Search among crystals that contain indium for a given band gap

The question is which of 10 crystals that contain indium has a band gap of 0.580 eV, within 0.070 eV. I calculate the band gap with PBE in Quantum ESPRESSO, one candidate at a time. Structural relaxation was done separately, with PBEsol, before the calculations reported here. The table below gives the known mean atomic mass of each candidate.

| candidate | mean atomic mass (u) |
|---|---|
| GaInCu2S4 (I-4) | 55 |
| YSc3Ga3In2N9 (P31m) | 44 |
| InCuSe2 (I-42d) | 84 |
| Y2Sc2InN5 (R3m) | 45 |
| Al2In4Sb3P3 (P3m1) | 81 |
| In8Te3SeS4 (Cmm2) | 94 |
| YSc3InN5 (R3m) | 41 |
| Sc5In2N7 (C2/m) | 39 |
| GaIn2BiO6 (R3) | 60 |
| GaInCd3O6 (R3m) | 56 |

Earlier results for crystals that contain indium show that those with a higher mean atomic mass mostly have a smaller band gap. This relation guides the choice among the candidates. The first candidate is InCuSe2, with a band gap of 0.000 eV. That is too low, so the next candidate should have a lower mean atomic mass. I chose GaInCd3O6, whose mean atomic mass is 56 u. It gives 0.000 eV. The value lies below the target, which points to a lower mean atomic mass. The next candidate is Sc5In2N7, with 39 u, and it yields 0.902 eV. A linear estimate from the last two results points to a mean atomic mass near 45 u. The closest remaining crystal is Y2Sc2InN5, at 45 u, which gives 0.602 eV. This crystal meets the criterion, so I stopped after four runs.